The search covers 13 crystals that contain bismuth, with the aim of finding a minimum direct gap of 0.8 eV (tolerance 0.1 eV). Candidates were calculated one after another with r2SCAN+D4 in VASP 6.6.1. Prior to these calculations, the crystal structures were relaxed with PBE+D3(BJ).

Known values of the mean atomic mass for the candidates are as follows.

```
candidate	structure	mean atomic mass (u)
Bi2Te3	R-3m	160.15
Bi2SeO2	R-3m	105.79
Bi2TeSe2	R-3m	140.70
Bi2Sb2Te3S3	Cm	114.05
Bi2Sb2Te3Se3	Cm	128.12
Bi2Se3	Pnma	130.97
InBi2SbTe6	Pm	142.01
Bi4BrCl3O4	Amm2	90.51
Bi2Te2S	R-3m	141.04
Bi2SO2	R-3m	96.40
Bi2TeSe	P3m1	156.13
Bi3SbTe6	Cm	151.43
BiSbTe3	Cm	142.71
```

The choice of candidates relied on earlier results for crystals that contain bismuth, in which the minimum direct gap is mostly smaller where the mean atomic mass is higher.

1. The calculation for Bi4BrCl3O4, taken first, yields 2.9 eV.
2. The value lies above the target. BiSbTe3, whose mean atomic mass is higher at 142.71 u, was calculated next and gives 0.3 eV.
3. From a straight line through the previous two results, the target corresponds to a mean atomic mass of about 132.67 u. Bi2Se3, at 130.97 u, is nearest among those left. Its result is 1.2 eV.
4. The linear estimate from the last two results is a mean atomic mass of about 136.19 u. The closest remaining candidate is Bi2TeSe2, with 140.70 u, and it yields 0.8 eV.

This crystal is the one sought, and the search ends after four runs.